For Ti (P6/mmm), the task is to find the strain along [0001] under uniaxial stress at which the maximum zone-centre phonon frequency without LO shift comes to 239.2 cm⁻¹, give or take 0.5 cm⁻¹. The runs were done with r2SCAN in GPAW 26.7.0. Since the calculations can only be done at -1.5, -0.75, 0, +0.75 and +1.5 %, the question really comes down to which of these settings gets closest.

I started at 0 %, which gives 236.9 cm⁻¹. Since the result falls short and one run says nothing about the direction, the next step is simply a test at -0.75 %. That gives 239.1 cm⁻¹. That is close enough to 239.2 cm⁻¹, so no further runs were needed.